Goal: a density of 8.38 g/cm³, within 0.20 g/cm³, among 12 crystals of space group F-43m. One candidate per run, calculated with PBEsol in Quantum ESPRESSO. Known mean atomic mass for all candidates:

| candidate | mean atomic mass (u) |
|---|---|
| CsRbInAgI6 | 120 |
| TiNbCu4 | 66 |
| TaZnSbO6 | 52 |
| MgZnO2 | 30 |
| ScTaZnRe | 119 |
| CsRbNaScF6 | 40 |
| LiZrAlPd | 58 |
| AlMo4S8 | 51 |
| ZrHfAlNi | 89 |
| BaSiSO6 | 33 |
| KSrZrNbO6 | 41 |
| HfAl2Ru | 83 |

Within crystals of space group F-43m, candidates with a higher mean atomic mass have mostly shown a higher density in earlier results, which directs the selection.

First, MgZnO2 is calculated. Its density is 4.27 g/cm³.

Next, with a higher mean atomic mass: HfAl2Ru (83 u), giving 8.90 g/cm³.

The result lies above the target, so the search moves to a lower mean atomic mass. TiNbCu4, at 66 u, gives 8.25 g/cm³.

The crystal therefore meets the target 8.38 g/cm³, which completes the search.